Using biaxial strain in the (0001) plane to adjust the band gap of ScInN2 (R-3m)

Our task is to find the biaxial strain in the (0001) plane that brings the band gap of ScInN2 (R-3m) to 1.66 eV, within 0.01 eV. Each trial is a calculation with PBE, run in CP2K. Not every setting can be computed. The runs are limited to -2.4, -1.6, -0.8 and 0 %.

A first calculation at 0 % gives 1.88 eV.

The first setting tried was the outermost one available. The value it produced was too high. Only one direction is left open. The next run uses -1.6 % and returns 1.74 eV.

A straight line through the last two runs reaches the target at about -2.51 %. The nearest available setting is -2.4 %, which gives 1.66 eV.

At -2.4 % we obtain 1.66 eV, and the target is met. In total the search took three runs.